Search among sheets that contain selenium for a target electron affinity

Among 14 sheets that contain selenium, one with an electron affinity of 5.66 eV, within 0.07 eV, is sought. The electron affinity is calculated for one candidate after another with r2SCAN in VASP 6.6.1. The crystal structures had been relaxed beforehand with PBEsol.

For each candidate, the band gap from earlier calculations is shown in the table.

\begin{tabular}{lr}
\hline
candidate & band gap (eV) \\
\hline
GeSnSe4 & 0.5 \\
Sc2CdSe4 & 1.6 \\
PdPtSe2S2 & 1.4 \\
Ge3Se2S4 & 0.3 \\
HfSn3Se3S5 & 0.7 \\
Hf3Se2S4 & 1.1 \\
Hf4SeS7 & 1.4 \\
HfSn3Se8 & 0.6 \\
ZrPtSe4 & 0.3 \\
ZrHf2Se2S4 & 1.1 \\
Al4Te2SeS & 2.1 \\
InSb2Se4Br & 1.5 \\
Hf4SnSe10 & 0.6 \\
GeSnSb4Te4Se4 & 0.3 \\
\hline
\end{tabular}

Earlier results for sheets that contain selenium indicate that a larger band gap mostly comes with a smaller electron affinity, and the candidates are chosen with this in mind.

As the first candidate, Hf4SnSe10 is calculated, and its electron affinity comes out as 5.32 eV. The value lies below the target. The next candidate, Ge3Se2S4, has a smaller band gap (0.3 eV) and yields 5.62 eV. Ge3Se2S4 meets the target with 5.62 eV, after two runs.